## Matching a chosen change in volume per atom among point defects in crystals that contain beryllium: a worked exercise

Our target is a change in volume per atom of 1.27 %, with a tolerance of 0.08 %. The candidates are 11 point defects in crystals that contain beryllium. We compute their changes in volume per atom one by one with PBE in the unnamed plane-wave code.

Earlier calculations provide one number per candidate, the distance to the site's neighbours. The table shows them.

```json
[
  {"candidate": "MgBe8CdCu2", "crystal structure": "P-4m2", "defect": "Pd-doped, cell of 48 atoms", "mean distance to neighbours (Å)": 2.6446},
  {"candidate": "MgBe3O4", "crystal structure": "I-42m", "defect": "Ga-doped, cell of 64 atoms", "mean distance to neighbours (Å)": 2.0007},
  {"candidate": "BeF2", "crystal structure": "P3_121", "defect": "Al-doped, cell of 27 atoms", "mean distance to neighbours (Å)": 1.8376},
  {"candidate": "YNbBe2SiGe", "crystal structure": "P3m1", "defect": "11.1% Sb", "mean distance to neighbours (Å)": 2.3277},
  {"candidate": "Zn3Be2Te3Se2", "crystal structure": "R3m", "defect": "Sb-doped, cell of 30 atoms", "mean distance to neighbours (Å)": 2.5723},
  {"candidate": "Be2Al3GaO8", "crystal structure": "Pm", "defect": "Ge-doped, cell of 42 atoms", "mean distance to neighbours (Å)": 1.8928},
  {"candidate": "Ca2Be4As3P", "crystal structure": "Cm", "defect": "Se-doped, cell of 50 atoms", "mean distance to neighbours (Å)": 2.4212},
  {"candidate": "BaBe3O4", "crystal structure": "P-62c", "defect": "N-doped, cell of 64 atoms", "mean distance to neighbours (Å)": 1.7240},
  {"candidate": "Be3CuO4", "crystal structure": "Amm2", "defect": "N-doped, cell of 32 atoms", "mean distance to neighbours (Å)": 1.6804},
  {"candidate": "BeCdTeSe", "crystal structure": "P3m1", "defect": "Sb-doped, cell of 36 atoms", "mean distance to neighbours (Å)": 2.5622},
  {"candidate": "BeCdSn2P4", "crystal structure": "I-4", "defect": "In-doped, cell of 32 atoms", "mean distance to neighbours (Å)": 2.5590}
]
```

Earlier results give us a guide for point defects in crystals that contain beryllium. In them, the distance to the site's neighbours and the change in volume per atom mostly move in opposite directions. So a larger distance to the site's neighbours points to a smaller change in volume per atom. A first calculation for Sb-doped BeCdTeSe yields a change in volume per atom of −0.28 %. This is too low. So we choose a crystal with a smaller distance to the site's neighbours: YNbBe2SiGe with 11.1% Sb, with 2.3277 Å. It gives 1.25 %. The value matches the target within the tolerance. This crystal is the one sought, found after two runs.